Among 12 crystals of space group Pm that contain phosphorus, we look for a crystal whose band gap equals 2.2 eV within 0.1 eV. Each candidate is calculated in turn with HSE06@PBE in GPAW. A relaxation with r2SCAN provides the crystal structures used here. We list the known mean atomic mass of all candidates below.

```
candidate   mean atomic mass (u)
AlIn3P4                     61.9
B2AsP                       31.9
AlGa2In3P6                  58.1
Al3GaAs2P2                  45.3
Ga7BP8                      46.7
In4AsP3                     78.4
Al2In2As3P                  67.4
Ga4AsP3                     55.8
Al6As5P                     47.3
Al4AsP3                     34.5
AlInAsP                     61.9
Ga2AsP                      61.3
```

We rely on earlier results for crystals of space group Pm that contain phosphorus, in which a higher mean atomic mass mostly accompanies a smaller band gap, to select among the candidates.

A first calculation for Ga2AsP gives 1.9 eV. The value falls short of the target, and we choose Al6As5P, whose mean atomic mass is lower at 47.3 u. It gives 2.0 eV. To bring the value up, we select Al4AsP3, whose mean atomic mass of 34.5 u is lower, and obtain 2.5 eV. A linear estimate from the last two points suggests a mean atomic mass near 42.2 u. The closest remaining candidate is Al3GaAs2P2, at 45.3 u, giving 2.1 eV. With this result, the search finds the crystal that matches the target of 2.2 eV.